The target was a volume per atom of 23.23 Å³, within 0.02 Å³, for Gd2C (R-3m), to be reached by choosing the strain along [0001] under uniaxial stress. The calculations were done with r2SCAN in the unnamed plane-wave code. The calculations could be set up only at the following settings: -3, -2, -1 and 0 %.

The first calculation was done at 0 % and gave 23.59 Å³. The last value was too high. The next setting, -1 %, was taken from the side indicated by the fact that stretching a crystal usually gives it more volume, and the run gave 23.41 Å³. A linear estimate from the last two runs put the target at about -2.0 %, so the next run was at -2 %, the closest setting available. It gave 23.24 Å³. The result matched the target of 23.23 Å³ within the tolerance, and no further runs were made.

The table below gives the full list of runs described above, ordered as they were made.

| strain (%) | volume per atom (Å³) |
|---|---|
| 0 | 23.59 |
| -1 | 23.41 |
| -2 | 23.24 |